The aim here is to find the biaxial strain in the (100) plane at which SiGe3 (C2/m) has a strain normal to the plane of −0.80 %, within 0.08 %. The calculations use PET-OMAD-S in UPET. Keep in mind that results exist only at -1.6, -0.8, +0.8 and +1.6 %.

Starting at −1.6 %, we get 0.81 %. The value so far is too high. Since a crystal that is stretched in a plane usually gets thinner across it, the next setting to try is +0.8 %, which gives −0.39 %. Drawing a straight line through the last two results puts the target near +1.62 %. The nearest setting we can use is +1.6 %, with a result of −0.76 %. That is within the tolerance, so the search stops here.